Finding the biaxial strain in the (100) plane that gives Sr2NbAlO6 (P4/mmm) a specified density

For Sr2NbAlO6 (P4/mmm), the biaxial strain in the (100) plane is sought at which the density equals 5.629 g/cm³ within a tolerance of 0.010 g/cm³. The calculations are done with r2SCAN in the unnamed code. Runs are possible at -3, -2, -1 and 0 %, and at no intermediate or other setting.

Starting at 0 %, the calculation gives 5.395 g/cm³. The result so far is too low, and since stretching a crystal usually lowers its density, the setting −2 % is the appropriate next step. It gives 5.551 g/cm³. A straight line through the last two runs reaches the target at about −3.0 %. The nearest available setting is −3 %, which gives 5.630 g/cm³. This result is acceptable within the tolerance, which ends the search.